Strain along [1-100] under uniaxial stress needed for a given minimum direct gap in HfSn3S8 (R-3m)

For HfSn3S8 (R-3m), the aim is to locate the strain along [1-100] under uniaxial stress at which the minimum direct gap equals 1.539 eV within 0.008 eV. The runs below were done with HSE06@PBE in GPAW 26.7.0. The crystal structures used here had been relaxed beforehand with PBE. For this question the available runs cover -1.5, -1, -0.5 and 0 % only.

The search begins at 0 %, where the result is 1.633 eV. Too high at the extreme setting, so the next run moves inward. At -1 % the result is 1.563 eV.

A linear estimate from the last two results puts the target near -1.34 %, so the next run is at -1.5 %, the closest setting available, and gives 1.523 eV. Although -1.5 % and -1 % are adjacent settings whose results enclose the target of 1.539 eV, neither falls within the tolerance, so the search finds no match. Of the two, -1.5 % comes closest at 1.523 eV. A linear interpolation between them suggests the target would be reached near -1.30 %.